At which biaxial strain in the (010) plane does the band gap of MgWO4 (P2/c) come to 5.09 eV, within 0.01 eV? Calculations with HSE06@PBE in GPAW 26.7.0 answer this. The geometries used here come from an earlier relaxation with r2SCAN. Calculations can be carried out for -3, -2, -1 and 0 % only, and at no other setting.

Run 1 at -2 %: 5.11 eV. The value is too high, and the direction of change is not yet known. A second run at -3 % gives 5.05 eV. The results for the adjacent settings -3 % and -2 % enclose 5.09 eV, yet each lies outside the tolerance. The closest result belongs to -2 % and amounts to 5.11 eV. Joining the two results by a straight line gives an estimate of about -2.3 % for the target.